Among 10 crystals of space group C2/m, the target is a density of 8.662 g/cm³ to within 0.200 g/cm³. Calculations use MACE-MPA-0 in MACE 0.3.16 and treat one candidate at a time. Known values of mean atomic mass for all candidates:

```
candidate   mean atomic mass (u)
Hg2Pb3Te5                    166
RhRu                         102
YSc3In2P6                     53
Ti4AlN5                       29
Cd2As2O7                      44
FeNi4                         58
LiAg3Rh2O6                    53
Rb2MoO4                       47
Y6TaNbO14                     47
InNi2                         77
```

For crystals of space group C2/m, earlier results indicate that the density is mostly higher where the mean atomic mass is higher. The choice of candidates follows this trend.

For RhRu, the first candidate, the density comes out at 12.021 g/cm³. To bring the value down, YSc3In2P6 is chosen for its lower mean atomic mass of 53 u. It yields 4.306 g/cm³. The last two results, on a straight line, place the target near a mean atomic mass of 81 u. We take InNi2, the closest of the rest at 77 u, and obtain 9.085 g/cm³. That is too high, so a crystal with a lower mean atomic mass comes next: FeNi4, with a mean atomic mass of 58 u. It gives 8.679 g/cm³. With this result the crystal in question is found, after four runs.